Here the question is at what thickness of a film with (11-20) faces the density of states near the Fermi level of ZrHfN2 (P-6m2) comes to 0.53 states/eV per atom within 0.01 states/eV per atom, and it is answered by revPBE calculations run in SIESTA. For every crystal, the structure entering these calculations had first been relaxed with PBEsol. At 4.7, 6.3, 7.9 and 9.4 Å, and at no other setting, runs could be performed.

Starting at 6.3 Å, the calculation yields 0.56 states/eV per atom.

Because the value is too high and one point alone gives no direction, the next run is placed at 7.9 Å. It yields 0.53 states/eV per atom.

Since this is within the tolerance, no further runs are needed, and the search is complete after two runs.